The mean nearest-neighbour distance of CsO2 (I4/mmm) as a function of biaxial strain in the (110) plane: locating the target

This part of the work searches over biaxial strain in the (110) plane for CsO2 (I4/mmm) until its mean nearest-neighbour distance matches 1.884 Å to within 0.002 Å, using r2SCAN calculations in the unnamed code. We can carry out the calculations at 0, +1, +2 and +3 %, and at no other settings.

First up is the run at 0 %, which gives 1.871 Å.

So far the result is too low. Since stretching a crystal usually moves its atoms apart, we moved to +1 % next, and that gave 1.883 Å.

That is within the tolerance, so the search ends here after two runs.